Screening crystals of two elements by minimum optical phonon frequency

Using PBEsol in VASP 6.6.1, we calculate the minimum optical phonon frequency of 10 crystals of two elements one after the other until one of them comes within 4 cm⁻¹ of 87 cm⁻¹. We start from results that are already available. Earlier calculations give the following values of bulk modulus for the candidates.

| candidate | bulk modulus (GPa) |
|---|---|
| PtRu2 (CdI2 type) | 315.84 |
| MgPb3 (Cu3Au type) | 46.01 |
| MgAu2 (I4/mmm) | 114.61 |
| Ge3Pb (P-4m2) | 52.08 |
| Mg2Sb (I4/mmm) | 49.21 |
| MgSe (wurtzite) | 47.96 |
| LaP (NiAs type) | 71.62 |
| Al2Co (Cmcm) | 148.26 |
| Ir2Sb (antifluorite) | 221.41 |
| HfO2 (P4_2/nmc) | 207.36 |

Earlier results suggest a useful rule for crystals of two elements: those with a higher bulk modulus mostly have a higher minimum optical phonon frequency. The search followed this rule. The first candidate is Ge3Pb, and its minimum optical phonon frequency comes out as 47 cm⁻¹. The result is below the target. We therefore pick MgAu2, whose bulk modulus is higher at 114.61 GPa, and obtain 88 cm⁻¹. This crystal therefore meets the requirement, which completes the search after two runs.